The question was at which pressure the volume per atom of Si3GeSnC3 (Pm) reaches 13.281 Å³, within 0.040 Å³. I answered it with CHGNet 0.3.0 calculations in the chgnet package. Keep in mind that the calculations can only be done at 0, 2.5, 5, 7.5 and 10 GPa.

I started at 7.5 GPa, which gave 13.353 Å³. With the current value too high, and given that pressure lowers the volume per atom, the sensible next step was 10 GPa. It produced 13.168 Å³. Neither of the adjacent settings 7.5 GPa and 10 GPa gets within the tolerance, although 13.281 Å³ lies between what they give. The best of them is 7.5 GPa, with 13.353 Å³. By linear interpolation the target would be reached at about 8.5 GPa, which is not one of the available settings.